This part searches for a value of the pressure that brings the mean nearest-neighbour distance of Si3Sn3P8 (P-6) to 2.3268 Å. Results within 0.0008 Å count as a match. The method is PBEsol, and the program is VASP. We were limited to runs at 0, 0.5, 1, 1.5 and 2 GPa.

At 1 GPa, the first run gives 2.3251 Å. So far the result is too low. Since pressure usually brings the atoms closer together, the next setting should be 0 GPa. The run with 0 GPa gives 2.3333 Å. The target lies between the results at 0 GPa and 1 GPa. So the next run is at 0.5 GPa, between them. It gives 2.3291 Å. The settings 0.5 GPa and 1 GPa are neighbours. The target of 2.3268 Å lies between their results. Neither result is within the tolerance. The closest one is 1 GPa, with 2.3251 Å. A straight line between the two results reaches the target at about 0.79 GPa.